## Adjusting the share of Ti replaced by Zr to obtain a given density in MgTi2O5 (Cmcm)

This section describes how I searched for the share of Ti replaced by Zr at which the density of MgTi2O5 (Cmcm) equals 4.15 g/cm³ within 0.04 g/cm³, with calculations at the r2SCAN level in the unnamed plane-wave code. Only 0, 25, 50, 75 and 100 % can be used as settings.

A first run at 0 % results in 3.66 g/cm³. The value from the first run, taken at an end of the range, was too low. The settings left to try all lie on the same side of it. Of these, 25 % is next, with a result of 3.87 g/cm³. A linear estimate from the last two points gives about 58 %, so I chose the nearest available setting, 50 %. This yields 4.07 g/cm³.

The last step went in the right direction but not far enough, so I continued to 100 %. It gives 4.42 g/cm³. Since the results at 50 % and 100 % bracket the target, the next run was at 75 %, between the two. It yields 4.25 g/cm³. The neighbouring settings 50 % and 75 % give results on either side of the target of 4.15 g/cm³, and no setting between them is available. Neither result lies within the tolerance. The closest is 50 %, with 4.07 g/cm³, and a straight line through both results meets the target near 61 %.